**Looking through crystals of three elements for a given bulk modulus**

This section describes a search among 17 crystals of three elements for a bulk modulus of 166.1 GPa, allowing 7.0 GPa. Candidates are calculated one at a time with PET-OMAD-S+D3(BJ) in UPET 0.3.1. As a starting point, earlier calculations supply the volume per atom of each candidate, summarised below.

| candidate | structure | volume per atom (Å³) |
|---|---|---|
| Si5PbC6 | Cm | 11.260 |
| Al2SbAs | P-4m2 | 25.103 |
| Be2BrCl3 | Cm | 21.807 |
| AlIn2As3 | C222_1 | 25.480 |
| Al4SbAs3 | R3m | 23.624 |
| GeSn3O8 | R-3 | 10.344 |
| Mg4Te3Se | Pmm2 | 30.201 |
| BiSbSe3 | R3m | 25.682 |
| Mg3Te2S | P3m1 | 28.310 |
| ZnBeS2 | Pmc2_1 | 16.088 |
| Ga5As2P3 | Imm2 | 20.470 |
| ZnGeN2 | R3m | 11.274 |
| Al4As3P | Amm2 | 21.643 |
| Cu4Br3Cl | P-43m | 20.191 |
| AlGa3P4 | P-43m | 19.655 |
| Mg4AsBr5 | P-62m | 27.430 |
| BiPS4 | I-4 | 21.729 |

To guide the choice, we rely on earlier results for crystals of three elements: in these, a larger volume per atom is mostly found together with a lower bulk modulus.

1. For Be2BrCl3, the first candidate, the calculation yields 12.7 GPa.
2. This is too low, so the next candidate should have a smaller volume per atom. We take GeSn3O8, with a volume per atom of 10.344 Å³, and obtain 220.0 GPa.
3. The linear estimate from the last two results is a volume per atom of about 13.324 Å³. Among the remaining crystals, ZnGeN2, with 11.274 Å³, is nearest, and its value is 166.9 GPa.

This value lies within the tolerance of the target, so this crystal is the one we were looking for.